Matching a wanted transverse speed of sound within crystals of space group I4mm

The target is a transverse speed of sound of 3.31 km/s, within 0.07 km/s. The candidates are 13 crystals of space group I4mm. Each is calculated in turn with PBEsol in the unnamed plane-wave code.

The table gives the volume per atom for each candidate. These values come from earlier calculations.

| candidate | volume per atom (Å³) |
|---|---|
| Ac4BrCl3O4 | 21.233 |
| NbVMo | 15.193 |
| HfNbVN3 | 10.353 |
| Ti2Al2RhIrRu2 | 13.774 |
| Ti2MoCN2 | 9.670 |
| TaWGe | 15.922 |
| Ba4I2BrClF4 | 26.357 |
| ScIrSi3 | 16.038 |
| Ti3TaGe2 | 15.783 |
| BaZn3Ga | 21.140 |
| TiAlIr | 14.676 |
| Ta4Se3SN4 | 13.384 |
| Cs2PtClF5 | 21.859 |

The choice rests on earlier results for crystals of space group I4mm. There, a larger volume per atom mostly comes with a lower transverse speed of sound. We start with Ta4Se3SN4. The result is 2.45 km/s. This is too low. So a crystal with a smaller volume per atom comes next. That is Ti2MoCN2, with a volume per atom of 9.670 Å³. It gives 4.93 km/s. The value is too high. We choose HfNbVN3, whose volume per atom is larger, at 10.353 Å³. It returns 3.36 km/s. This matches the target of 3.31 km/s. The crystal sought is found after three runs.